This search looks for the strain along [0001] under uniaxial stress that gives WC (WC type) a mean nearest-neighbour distance of 2.198 Å, within 0.002 Å. All runs use PBEsol in the unnamed plane-wave code. The available settings are -2.4, -1.2, 0, +1.2 and +2.4 %. No others can be run.

At +2.4 %, the first calculation gives 2.207 Å. The value so far is too high. It is known that stretching a crystal usually moves its atoms apart. So the next setting is 0 %. It gives 2.191 Å. The last two points on a straight line give about +1.1 % for the target. The run goes to +1.2 %, the nearest option, and gives 2.199 Å. This is within the tolerance. The search ends here.

All runs are listed below in the order they were made.

```
strain (%)	mean nearest-neighbour distance (Å)
2.4	2.207
0	2.191
1.2	2.199
```